### Strain along [1-100] under uniaxial stress required for a given volume per atom in SrZrPd2Bi2 (R3m)

The strain along [1-100] under uniaxial stress giving a volume per atom of 24.76 Å³ ± 0.01 Å³ for SrZrPd2Bi2 (R3m) is sought. Runs are made with PBEsol in GPAW 26.7.0. Calculations can be carried out at -1, -0.5, 0, +0.5 and +1 % and at no other settings.

The first run is made at +1 %. Result: 24.90 Å³.

The value so far is too high. Since stretching a crystal usually gives it more volume, the next setting was taken on the side this indicates: 0 %, which gave 24.82 Å³.

Since the last step fell short, the setting is moved on to −0.5 %, which gives 24.79 Å³.

A straight line through the last two runs reaches the target at about −1.00 %. The nearest available setting, −1 %, gives 24.76 Å³.

This meets the target of 24.76 Å³ within the tolerance. No further runs were made.